Which of 11 crystals that contain germanium has a formation energy of -1.3417 eV/atom, within 0.0600 eV/atom? We calculate the formation energy for one candidate at a time. Each run uses PBEsol in Quantum ESPRESSO 7.5. Each candidate comes with a known mean atomic mass. Here are the values.

| candidate | mean atomic mass (u) |
|---|---|
| Sc2SiGeO7 (C2/m) | 28 |
| GePb5C2 (R3m) | 142 |
| HfGeTe4 (Cmc2_1) | 127 |
| Ti2TaSi4Ge2 (C222) | 59 |
| ZrHf2GeS8 (R3m) | 65 |
| Ti2V3Ge3 (P6_3/mcm) | 58 |
| GeSnS2 (P4/mmm) | 64 |
| GeO2 (fluorite) | 35 |
| AlAgGe (half-Heusler) | 69 |
| InAgGe2O6 (R-3) | 46 |
| Ti4Pd3PtGe4 (P-43m) | 83 |

For crystals that contain germanium, earlier results link two properties. A higher mean atomic mass mostly comes with a higher formation energy. We pick candidates with this in mind.

First comes Sc2SiGeO7. The calculated formation energy is -2.9429 eV/atom. The last result is too low. We therefore try Ti4Pd3PtGe4, whose mean atomic mass of 83 u is higher. This gives -0.7247 eV/atom. Draw a straight line through the last two points. It meets the target at a mean atomic mass of about 68 u. We take AlAgGe, with 69 u, which gives 0.1091 eV/atom. AlAgGe did not behave as the rule of thumb predicts. Its result moved away from the target. The mean atomic mass is only a rough guide. We go on. We are above the target. Next is InAgGe2O6, with a lower mean atomic mass of 46 u. Its result is -1.3301 eV/atom. The tolerance is met. We have found the crystal we were looking for.